# Determination of the biaxial strain in the (100) plane giving a set band gap for BaCaTi2O6 (Pmm2)

We seek the biaxial strain in the (100) plane that brings the band gap of BaCaTi2O6 (Pmm2) to 2.37 eV, within 0.03 eV, using PBEsol calculations in CP2K. All structures were first relaxed with HSE06. The admissible settings are -2.4, -1.2, 0, +1.2 and +2.4 %, and no others.

First result, at −1.2 %, is 2.10 eV. The result falls short of the target. To find the direction, a second run is made at −2.4 %, giving 1.97 eV. The linear estimate is about +1.3 %, and the nearest setting available is +1.2 %. It gives 2.36 eV. This is within the tolerance, and the search ends.